# Screening crystals that contain silver for a specified elastic constant C11

The question was which of 9 crystals that contain silver has an elastic constant C11 of 86.33 GPa, within 2.00 GPa. The elastic constant C11 was calculated with PET-MAD-S 1.6 in UPET, for one candidate at a time. Earlier calculations have already provided the volume per atom of every candidate. These values are listed here:

| candidate | structure | volume per atom (Å³) |
|---|---|---|
| MgAg2GeSe4 | I-4 | 25.8 |
| TiAgIrRu | P3m1 | 15.1 |
| CdAg2Au | P-3m1 | 18.2 |
| Ag3Sn | Cu3Au type | 19.0 |
| Li7Ag2N3 | R-3m | 11.6 |
| TiInAgPd | F-43m | 17.1 |
| Ag2BrF | P4/mmm | 19.8 |
| BeAg2SnS4 | I-42m | 21.2 |
| LiIn2Ag2 | R-3m | 19.3 |

For crystals that contain silver, a larger volume per atom has been found in earlier results to go mostly with a lower elastic constant C11. The choice was guided by this.

1. The search was started with BeAg2SnS4, which gave 74.51 GPa.
2. To bring the result up, Ag2BrF was taken next, as its volume per atom of 19.8 Å³ is smaller. It gave 54.29 GPa.
3. The rule of thumb did not hold for Ag2BrF: its result lies further from the target. So more than the volume per atom counts, and further candidates were calculated. To bring the result up, CdAg2Au was taken next, as its volume per atom of 18.2 Å³ is smaller. It gave 119.51 GPa.
4. The last two results, joined by a straight line, reach the target at a volume per atom of about 19.0 Å³. The candidate nearest to this, Ag3Sn (19.0 Å³), gave 87.37 GPa.

This crystal is therefore the one that was looked for, and the search was ended there.